# The elastic constant C33 across crystals of four elements and a match to the target

Here is how I searched 10 crystals of four elements for an elastic constant C33 of 333 GPa, to within 10 GPa. Each candidate was calculated separately with PBEsol in the unnamed code.

I already had the mean nearest-neighbour distance of every candidate from previous calculations, listed below.

```json
[
  {"candidate": "GaInCdTe4", "structure": "I-4", "mean nearest-neighbour distance (Å)": 2.687},
  {"candidate": "Cs4TiGeCl12", "structure": "R-3m", "mean nearest-neighbour distance (Å)": 2.611},
  {"candidate": "KTi2PC", "structure": "P4mm", "mean nearest-neighbour distance (Å)": 2.309},
  {"candidate": "Zr3Al3PdRh2", "structure": "P-62m", "mean nearest-neighbour distance (Å)": 2.650},
  {"candidate": "SiGe4SnN8", "structure": "R3m", "mean nearest-neighbour distance (Å)": 1.901},
  {"candidate": "ZnCdSn2O6", "structure": "R3", "mean nearest-neighbour distance (Å)": 2.061},
  {"candidate": "ZrTaAlC", "structure": "P6_3mc", "mean nearest-neighbour distance (Å)": 2.370},
  {"candidate": "Ba3ZrHf2O9", "structure": "P4/mmm", "mean nearest-neighbour distance (Å)": 2.253},
  {"candidate": "Al3NiCuRu", "structure": "P3m1", "mean nearest-neighbour distance (Å)": 2.508},
  {"candidate": "Y4GaAgHg2", "structure": "R-3m", "mean nearest-neighbour distance (Å)": 3.111}
]
```

The choice was guided by earlier results on crystals of four elements: those with a larger mean nearest-neighbour distance mostly have a lower elastic constant C33.

First up was SiGe4SnN8, at 496 GPa.

The result exceeded the target, and a candidate with a larger mean nearest-neighbour distance was chosen, Ba3ZrHf2O9 at 2.253 Å. This gave 336 GPa.

So this one fits, and I did not need to look further.